The aim was to find the pressure at which the mean nearest-neighbour distance of BaZr2PbO6 (Amm2) reached 2.1473 Å, within 0.0010 Å. This was answered with r2SCAN calculations in GPAW. Only the settings 0, 3, 6, 9 and 12 GPa were available for the runs.

A first run at 0 GPa gave 2.1609 Å. So far the value had been too high. It is known that pressure usually brings the atoms closer together. On that basis 6 GPa was chosen next, and it gave 2.1466 Å. That met the target of 2.1473 Å within the tolerance, so the search stopped. Interpolated between the runs, exactly 2.1473 Å would have been reached at about 5.71 GPa.